## Strain along [1-100] under uniaxial stress as a handle on the volume per atom of SrZn2Sb2 (P-3m1)

At which strain along [1-100] under uniaxial stress does the volume per atom of SrZn2Sb2 (P-3m1) come to 27.33 Å³, within 0.03 Å³? Calculations with r2SCAN in VASP 6.6.1 answer this. For this exercise, the available settings are limited to -1.2, 0, +1.2 and +2.4 %.

At 0 %, the first run gives 27.26 Å³.

So far the result is too low, and it is known that stretching a crystal usually gives it more volume. The search therefore continues with +1.2 % and obtains 27.43 Å³. Since 27.33 Å³ lies between the results for the adjacent settings 0 % and +1.2 %, and neither is within the tolerance, no available setting fits. The best we can report is 0 %, giving 27.26 Å³. Linear interpolation between the two suggests about +0.5 %.